Target: a minimum direct gap of 0.653 eV ± 0.008 eV for ZnSnAsP (I2_12_12_1), by adjusting the strain along [100] under uniaxial stress. Calculations: r2SCAN, VASP. Settings available for runs: 0, +1.2, +2.4 and +3.6 %. Intermediate values are not covered.

A first run at 0 % yields 0.756 eV.
+2.4 % is tried next and gives 0.657 eV. It was the only direction left, because the first run used an extreme setting and its value was too high.
This is within the tolerance, so the search ends.